# Finding the pressure that gives SrO (rock salt) a chosen elastic constant C11

For SrO (rock salt), we look for the pressure at which the elastic constant C11 comes to 189.59 GPa, within 6.00 GPa. Each run is a calculation with PBEsol in VASP. Calculations are available only at the following settings: 0, 3, 6, 9 and 12 GPa.

At 12 GPa, the first calculation gives 302.57 GPa. Since the first run already sat at one end of the range of settings and its value was too high, the remaining candidates all lie on one side of it. Of these, 9 GPa comes next, and it gives 274.25 GPa. A linear estimate from the last two runs puts the target at about 0.0 GPa. The nearest setting we can use is 0 GPa, and it gives 185.57 GPa. This lies close enough to the target, and we stop here.